Here is how I found the strain along [0001] under uniaxial stress at which TiTa2Co9 (P-3m1) has a density of 11.096 g/cm³, to within 0.010 g/cm³. All runs were done with PBE in VASP 6.6.1. Runs are possible only at -1.2, 0, +1.2 and +2.4 %, so that is the set of settings to choose from.

To begin with I tried +2.4 %, which gave 10.866 g/cm³. The value so far was too low, and since stretching a crystal usually lowers its density, the next setting had to lie on the side that corrects this. I chose 0 %, which gave 11.025 g/cm³. A straight line through the last two runs reaches the target at about −1.1 %, and the nearest setting available is −1.2 %, which gave 11.100 g/cm³. Since this lies within the tolerance, the search was complete after three runs.